This section determines, by PBE calculations in CP2K, the pressure that brings the mean nearest-neighbour distance of Hf2Ti3O10 (R-3m) to 2.056 Å within 0.002 Å. Calculations are available only at the following settings: 0, 5, 10 and 15 GPa.

A first calculation at 0 GPa returns 2.080 Å.
Present result: too high. Relevant relation: pressure usually brings the atoms closer together. Next setting: 10 GPa. Result at 10 GPa: 2.057 Å.
The tolerance is met, and no further runs are needed. The search took two runs.